### Finding the pressure that gives GeN2 (Pa-3) the wanted refractive index

We searched for the pressure that brings the refractive index of GeN2 (Pa-3) to 2.536 within 0.005, calculating each setting with r2SCAN in the unnamed code. The available runs are restricted to 0, 5, 10, 15 and 20 GPa, and intermediate settings were not computed.

The search began at 0 GPa, where the value is 2.588.
With the first run at an extreme setting giving too high a value, there was only one way to go, and 10 GPa was run next, giving 2.534.
With this the target of 2.536 is met within the tolerance, and the search is complete.